# Matching a desired ionisation energy within a set of films with (100) faces

The task is to pick, from 11 films with (100) faces, a crystal with an ionisation energy of 7.77 eV within 0.07 eV. We calculate the ionisation energy with PBE in VASP 6.6.1, one candidate at a time. For each candidate the band gap is already known from earlier calculations. These values are collected below.

| candidate | crystal structure | film | band gap (eV) |
|---|---|---|---|
| ScPO4(100) | I-4 | 5.7 Å | 4.743 |
| Ga3Sb2P(100) | I-4m2 | 8.5 Å | 0.337 |
| In2AsP(100) | Pmn2_1 | 8.6 Å | 1.003 |
| Na2LiCo3O6(100) | C2/m | 12.6 Å | 0.580 |
| BaLaGaO4(100) | I4mm | 7.9 Å | 2.109 |
| GaIn2AsP2(100) | Imm2 | 8.3 Å | 1.232 |
| MgZnO2(100) | Pmn2_1 | 8.3 Å | 2.118 |
| SnPb4SeS4(100) | I4mm | 8.5 Å | 1.232 |
| Sn4PbTe4Se(100) | I4mm | 4.5 Å | 0.985 |
| Zr3Sn2O10(100) | – | 9 Å, Sn at the surface | 0.574 |
| MgCoO2(100) | Pmn2_1 | 9.8 Å | 0.276 |

In earlier results for films with (100) faces, the band gap and the ionisation energy mostly rise together, those with a larger band gap having a higher ionisation energy. We follow this trend in choosing.

Starting with MgZnO2(100), we obtain 5.75 eV. Being below the target, this points to a larger band gap, so we try ScPO4(100) at 4.743 eV. It yields 7.76 eV. This is the crystal that was sought, so the search ends here.